The target was a substitution energy of 1.201 eV, within 0.090 eV, among 9 antimony-doped crystals that contain silicon. Each candidate was calculated separately with PBEsol in the unnamed plane-wave code.

Earlier calculations had already given the distance to the site's neighbours of every candidate. These values were as follows.

```
candidate,crystal structure,defect,mean distance to neighbours (Å)
Si3Ge3N8,P-6,"Sb-doped, cell of 28 atoms",2.0382
ZnCu2SiS4,Pmn2_1,"Sb-doped, cell of 32 atoms",2.5123
Zr3Ti3SiGe2,P-62m,"Sb-doped, cell of 54 atoms",2.8505
SiGe7,Pmn2_1,"Sb-doped, cell of 32 atoms",2.6434
Si2Ge3Sn5,R3m,"Sb-doped, cell of 30 atoms",2.8105
Pt2SiGe,Pmc2_1,"Sb-doped, cell of 32 atoms",2.7553
TiTaSi4,Amm2,"Sb-doped, cell of 30 atoms",2.7651
SiGe2Sn,R3m,"Sb-doped, cell of 32 atoms",2.6864
ZrTi3Si8,Amm2,"Sb-doped, cell of 36 atoms",2.7003
```

Among antimony-doped crystals that contain silicon, a larger distance to the site's neighbours had mostly gone with a lower substitution energy in earlier results, and the candidates were chosen accordingly.

The first candidate, Sb-doped Si3Ge3N8, gave a substitution energy of 6.259 eV.

The result exceeded the target, and Sb-doped ZrTi3Si8, whose distance to the site's neighbours was 2.7003 Å, was chosen for its larger distance to the site's neighbours. It gave 1.450 eV.

Following a straight line through the two latest results, the target lay at a distance to the site's neighbours of about 2.7346 Å. Sb-doped Pt2SiGe, at 2.7553 Å, was the nearest of those left and gave 1.091 eV.

The search was stopped at this point. Judged by the results and by the rule behind the search, the crystal sought should have had a distance to the site's neighbours from 2.7003 Å to 2.7553 Å. None of the untried candidates lay within these bounds. The closest value recorded, 1.091 eV, belonged to Sb-doped Pt2SiGe.